For Si3Ge (R3m), the aim is to find the biaxial strain in the (0001) plane at which the minimum direct gap comes to 0.90 eV within 0.04 eV. Calculations with RPBE, carried out in Quantum ESPRESSO, settle the matter. It should be said that the structures were not relaxed in these calculations but had been relaxed beforehand with PBEsol. The calculations, however, can be carried out only at the settings -2.4, -1.2, 0, +1.2 and +2.4 %, and the answer must therefore be sought among these values.

Starting at +2.4 %, one obtains 0.61 eV. Since the first run used a boundary setting and fell short of the target, there was no choice about the direction in which to proceed. The following run, with 0 %, gave 1.18 eV. Taking the last two results as lying on a straight line gives an estimate of about +1.2 % for the target. The closest setting available is +1.2 %, where the calculation gives 0.90 eV. This meets the target 0.90 eV within the tolerance, which concludes the search after three runs.